Goal: find the share of Ag replaced by Cu at which ScAg (CsCl type) has a density of 6.866 g/cm³, within 0.060 g/cm³. We use LDA calculations in Quantum ESPRESSO. The data set covers 0, 25, 50, 75 and 100 % and no other settings.

First run: at 75 %, 5.970 g/cm³.
This is too low. One run does not show which way to go, so a second run is made at 25 %. It gives 6.550 g/cm³.
This is closer, but not close enough. We go further, to 0 %. The result is 6.827 g/cm³.
The target is met within the tolerance. The search ends after three runs.